The question is at which strain along [100] under uniaxial stress the mean nearest-neighbour distance of HfTi3CN (Amm2) reaches 2.085 Å, within 0.001 Å. Calculations with PET-OMAD-S in UPET answer it. Runs are available only at -3, -2, -1 and 0 %.

The first run, at 0 %, gives 2.107 Å. So far the result is too high. Because stretching a crystal usually moves its atoms apart, the search moved to -1 %. That run gave 2.101 Å.

A straight line through the last two runs reaches the target at about -3.7 %. The nearest available setting is -3 %. It gives 2.085 Å. The target of 2.085 Å is reached within the tolerance. The search ends here after three runs.